To pin down the strain along [100] under uniaxial stress at which KLaTi2O6 (P4/mmm) had a transverse strain of 0.8 %, within 0.1 %, a series of LDA runs was made in GPAW. Only a fixed set of settings was available for the simulations: -3, -1.5, +1.5 and +3 %.

The search began at -1.5 %, which gave 0.4 %.

With the current value too low, the search drew on a basic fact: a crystal that is stretched in one direction usually shrinks across it. Following it, the next run was made at -3 % and gave 0.8 %. This result fell within the tolerance, so no further runs were needed. In all, the search took two runs.